Progress report: searching point defects in crystals that contain lithium for a chosen defect formation energy

Among 9 point defects in crystals that contain lithium, we want one with a defect formation energy of 2.522 eV, accepting a deviation of up to 0.100 eV. The candidates are run one by one with SevenNet-0 in SevenNet. Previous calculations supply the outward shift of the neighbours of each candidate. They are summarised in the following table.

```
candidate    crystal structure                                                                       defect  mean outward shift of neighbours (Å)
LiBr                 rock salt                                                 Li vacancy, cell of 53 atoms                                 0.082
Li5CuCl6                  P3m1                                   Li vacancy (site 3 of 5), cell of 35 atoms                                 0.156
LiBC5                     Amm2                              B-on-C antisite (site 1 of 3), cell of 28 atoms                                 0.060
Li2CdPd                Heusler                                          Pd-on-Cd antisite, cell of 32 atoms                                −0.141
Na2Li4CdCl8             I4/mmm                                          Cd-on-Na antisite, cell of 30 atoms                                −0.053
LiSiNO                  Pca2_1                                          Li-on-Si antisite, cell of 32 atoms                                 0.211
Na2LiSbO4                P-6m2  Li-on-Na antisite, −1% biaxial strain in the (0001) plane, cell of 32 atoms                                −0.172
SrLi2HfGe2               P-62m                                          Ge-on-Li antisite, cell of 36 atoms                                 0.043
Li3Sb                    Fm-3m                         Li vacancy (next to 4 Li and 4 Sb), cell of 31 atoms                                −0.349
```

Within point defects in crystals that contain lithium, earlier results link a larger outward shift of the neighbours to a higher defect formation energy in most cases. This relation shapes the choice of candidates.

Our first calculation was for the Cd-on-Na antisite in Na2Li4CdCl8. Its defect formation energy is 1.859 eV.

Since the value is too low, we picked the Ge-on-Li antisite in SrLi2HfGe2, which has a larger outward shift of the neighbours of 0.043 Å. The result is 0.181 eV.

This is a step away from the target. The Ge-on-Li antisite in SrLi2HfGe2 does not follow the rule of thumb, so the outward shift of the neighbours cannot be the whole story. Since the value is too low, we picked the Li vacancy in Li5CuCl6, which has a larger outward shift of the neighbours of 0.156 Å. The result is 2.935 eV.

From a linear estimate through the last two points, the target corresponds to an outward shift of the neighbours near 0.139 Å. The closest candidate left is the Li vacancy in LiBr, at 0.082 Å, which yields 2.485 eV.

That matches the target of 2.522 eV within the tolerance, and the search ends after four runs.